A search was made for the biaxial strain in the (11-20) plane at which the effective electron mass of SiO2 (P6_3/mmc) equals 1.23 mₑ to within 0.01 mₑ, using PBE+D3(BJ) as implemented in CP2K. Calculations are available only at -3, -2, -1 and 0 %, so the search is confined to these settings.

At −2 %, the initial run yields 1.16 mₑ.
This is too low, and a single run does not show in which direction to move, so a second calculation is made at −1 %. It gives 1.06 mₑ.
A linear estimate based on the two most recent runs places the target near −2.7 %, so the next calculation is made at −3 %, the closest available setting. It yields 1.23 mₑ.
That result falls within the tolerance, which brought the search to an end.